The task is to find a crystal with a shear modulus of 35 GPa, within 5 GPa. There are 11 crystals of the Cu3Au type to choose from. We calculate them one by one with MACE-MPA-0 in MACE 0.3.16. Below is the volume per atom of each candidate, as found in earlier calculations.

```
candidate  volume per atom (Å³)
FeNi3                     11.16
PtRu3                     14.21
ZrIr3                     15.88
Au3Pt                     17.41
LaGe3                     22.05
Co3Rh                     11.98
AlPd3                     15.05
Rh3Mo                     14.40
La3Pb                     32.69
LiPt3                     14.39
YNi3                      14.51
```

The volume per atom helps us here. In earlier results for crystals of the Cu3Au type, crystals with a larger volume per atom mostly had a lower shear modulus.

The first candidate is Co3Rh. Its shear modulus comes out as 106 GPa. The value is above the target. Next comes Au3Pt, whose volume per atom is larger at 17.41 Å³. The result is 32 GPa. With this crystal the search is complete.